### Selecting one of the crystals that contain copper by its formation energy

Calculations with PBE in VASP are run on 14 crystals that contain copper, one after the other, until one has a formation energy of -1.933 eV/atom within 0.060 eV/atom. The mean nearest-neighbour distance of each candidate is known from earlier calculations:

```json
[
  {"candidate": "CdCuAg (Cmcm)", "mean nearest-neighbour distance (Å)": 2.7086},
  {"candidate": "Cr4GaCuS8 (F-43m)", "mean nearest-neighbour distance (Å)": 2.3338},
  {"candidate": "TaCuAgPt (Pmmm)", "mean nearest-neighbour distance (Å)": 2.7443},
  {"candidate": "InCuAu2Sn (P3m1)", "mean nearest-neighbour distance (Å)": 2.7599},
  {"candidate": "AlCuMo2O8 (P2)", "mean nearest-neighbour distance (Å)": 1.8710},
  {"candidate": "Zn3CuO4 (P3m1)", "mean nearest-neighbour distance (Å)": 1.9867},
  {"candidate": "MnCuSe2 (R-3m)", "mean nearest-neighbour distance (Å)": 2.6246},
  {"candidate": "MnCu2SnO4 (I-42m)", "mean nearest-neighbour distance (Å)": 2.0523},
  {"candidate": "Na3CuCl4 (P-43m)", "mean nearest-neighbour distance (Å)": 2.4956},
  {"candidate": "Ba2Tl2CuO6 (I4/mmm)", "mean nearest-neighbour distance (Å)": 2.1436},
  {"candidate": "AlNiCuW (P4mm)", "mean nearest-neighbour distance (Å)": 2.5410},
  {"candidate": "Cu2SnO3 (Cc)", "mean nearest-neighbour distance (Å)": 1.9442},
  {"candidate": "TaAl6Cu2Mo2 (Cm)", "mean nearest-neighbour distance (Å)": 2.6239},
  {"candidate": "Mg2Cu4SiSn (P-6m2)", "mean nearest-neighbour distance (Å)": 2.4659}
]
```

In earlier results for crystals that contain copper, mean nearest-neighbour distance and formation energy mostly rise together. We pick candidates with this in mind. The search begins with Zn3CuO4. The calculated formation energy is -1.163 eV/atom. This is too high. A crystal with a smaller mean nearest-neighbour distance is next: AlCuMo2O8, with 1.8710 Å. It gives -1.964 eV/atom. This crystal matches the target. No further candidates are needed.